We seek the biaxial strain in the (10-10) plane at which AlAgS2 (P3m1) has a volume per atom of 18.52 Å³, within 0.02 Å³. The answer comes from HSE06 calculations in the unnamed plane-wave code. We can compute results at -1, -0.5, 0, +0.5 and +1 %, and at no other setting.

First, a run at 0 %. It gives 18.39 Å³. A value that is too low calls for a change of setting. Since stretching a crystal usually gives it more volume, the change went toward +0.5 %. This gave 18.51 Å³. This is close enough to the target of 18.52 Å³. The search stops here.